At which pressure does the mean nearest-neighbour distance of NaBr (rock salt) reach 2.867 Å, within 0.008 Å? r2SCAN calculations in VASP 6.6.1 answer this. The available settings are 0, 1.5, 3 and 6 GPa, and no others.

The run at 0 GPa comes first and returns 2.961 Å. The value so far is too high. Since pressure usually brings the atoms closer together, the next setting is 1.5 GPa, which gives 2.900 Å. A linear estimate based on the last two runs gives about 2.3 GPa. The closest setting available is 3 GPa, with 2.866 Å. The result is close enough to 2.867 Å, and the search ends here.